Which biaxial strain in the (0001) plane gives WMo2 (CdI2 type) the wanted Fermi velocity

For WMo2 (CdI2 type), we vary the biaxial strain in the (0001) plane and calculate the Fermi velocity with PBEsol in VASP until it meets 7.620 ×10⁵ m/s, within 0.010 ×10⁵ m/s. The search is limited to the settings -1, -0.5, 0, +0.5 and +1 %.

The search begins at 0 %, with a result of 7.580 ×10⁵ m/s. Too low, and with only one run the right direction is unclear, so we probe -0.5 %, which returns 7.648 ×10⁵ m/s. Between -0.5 % and 0 % there is no further setting, and the target of 7.620 ×10⁵ m/s sits between their results. Neither is within the tolerance. The search reports -0.5 % as the closest, at 7.648 ×10⁵ m/s, and estimates by a straight line that the target lies near -0.29 %.